The task is to find the biaxial strain in the (11-20) plane at which ZnHgS2 (P3m1) has a mean nearest-neighbour distance of 2.4280 Å, to within 0.0020 Å. The answer is sought through r2SCAN calculations in VASP. The available runs are limited to the settings 0, +1, +2 and +3 %.

The first calculation, at 0 %, yields 2.4060 Å.

The last value was too low, and stretching a crystal usually moves its atoms apart. Accordingly, +2 % is tried next and yields 2.4271 Å.

This falls within the tolerance of the target, so the search ends.